**Finding the share of Ni replaced by Pd at which ScNiSb (half-Heusler) reaches a target density**

Using VASP with PBEsol, we search for the share of Ni replaced by Pd that gives ScNiSb (half-Heusler) a density of 7.284 g/cm³, accepting any result within 0.020 g/cm³ of this value. Within the present set of calculations, the setting can take only the values 0, 25, 50, 75 and 100 %, and values in between are not accessible.

The search opens with a run at 50 %, which gives 7.046 g/cm³.

Since the value is too low and a single point cannot indicate which way to proceed, a second run at 75 % follows. It gives 7.161 g/cm³.

Since the previous step was in the right direction but too short, we proceed to 100 %, where the result is 7.277 g/cm³.

Since this falls inside the tolerance, the search ends, after three runs in total.